To find the biaxial strain in the (001) plane at which Al2GaIn2P5 (Cm) attains a volume per atom of 22.833 Å³, within 0.040 Å³, we performed a series of GFN1-xTB calculations with tblite 0.8.0. Since runs are possible only at -3, -2, -1 and 0 %, the answer is restricted to these values.

Starting at 0 %, we obtain 23.334 Å³.

It is known that stretching a crystal usually gives it more volume. As the current result was too high, this pointed to −2 % as the next setting, and the run there gave 22.845 Å³. This is close enough to the target of 22.833 Å³ to fall within the tolerance, which ended the search.